# Finding the biaxial strain in the (001) plane at which AlP (zinc blende) reaches a target minimum direct gap

At which biaxial strain in the (001) plane does the minimum direct gap of AlP (zinc blende) reach 2.93 eV, within 0.02 eV? We answer this with PBEsol calculations in VASP. The choice is limited to -1.5, 0, +1.5 and +3 %. A run at a setting in between is not possible.

The first setting is +3 %. It gives 2.73 eV. We started at an extreme setting. The value there is too low. This leaves settings on one side only. Next comes 0 %, with a result of 3.15 eV. The linear estimate from the last two runs is about +1.6 %. The closest setting we can use is +1.5 %. There the result is 2.94 eV. The value matches 2.93 eV within the tolerance, and no further run is needed.